This section determines, by BLYP calculations in VASP, the volume per atom that brings the pressure of C (diamond) to 44.0 GPa within 3.0 GPa. The set of permitted settings is restricted to 5.332, 5.672, 5.785, 5.82, 5.823, 6.012 and 6.285 Å³.

Starting at 5.672 Å³, the result is 11.7 GPa. Present result: too low. Relevant relation: a smaller volume means a higher pressure. Next setting: 5.332 Å³. Result at 5.332 Å³: 43.0 GPa. The result lies within the tolerance, so the search ends here.